### Screening crystals of space group Pnnm for a target minimum direct gap

This search looks among 9 crystals of space group Pnnm for one whose minimum direct gap is 5.2 eV within 0.2 eV, calculating candidates one by one with HSE06@PBE in GPAW. The crystal structures used here had been relaxed beforehand with a different method, r2SCAN. The mean atomic mass is already known for every candidate and is listed in the table below.

\begin{tabular}{lr}
\hline
candidate & mean atomic mass (u) \\
\hline
GaHO2 & 25.7 \\
RuP2 & 54.3 \\
SrCl2 & 52.8 \\
InS & 73.4 \\
Cs2O & 93.9 \\
CaI2 & 98.0 \\
CaCl2 & 37.0 \\
CdCl2 & 61.1 \\
OsSb2 & 144.6 \\
\hline
\end{tabular}

Earlier results for crystals of space group Pnnm show that those with a higher mean atomic mass mostly have a smaller minimum direct gap, and this guided the choice of candidates.

The search starts with RuP2, for which the minimum direct gap is 1.7 eV. With the result too low, the search moves to GaHO2, whose mean atomic mass of 25.7 u is lower, and obtains 5.1 eV. This is the crystal that was sought, and the search ends here.